The question addressed here is which strain along [001] under uniaxial stress gives MnCoNi6 (P4/mmm) a density of 8.69 g/cm³, to within 0.01 g/cm³. Runs are carried out with MEAM in LAMMPS. Calculations can be run only at the following settings: -3, -1.5, 0, +1.5 and +3 %.

Run one is made at +1.5 % and gives 8.65 g/cm³. The value so far is too low. Since stretching a crystal usually lowers its density, the next setting lies on the side this indicates, and −1.5 % gives 8.72 g/cm³. On a linear estimate from the two most recent runs, the target lies near −0.2 %. A run at 0 %, the nearest available setting, gives 8.69 g/cm³. This is within tolerance of the target, so the search ends here.

The table below gives each of the runs described above, in the order in which they were completed.

\begin{tabular}{lr}
\hline
strain (\%) & density (g/cm³) \\
\hline
1.5 & 8.65 \\
-1.5 & 8.72 \\
0 & 8.69 \\
\hline
\end{tabular}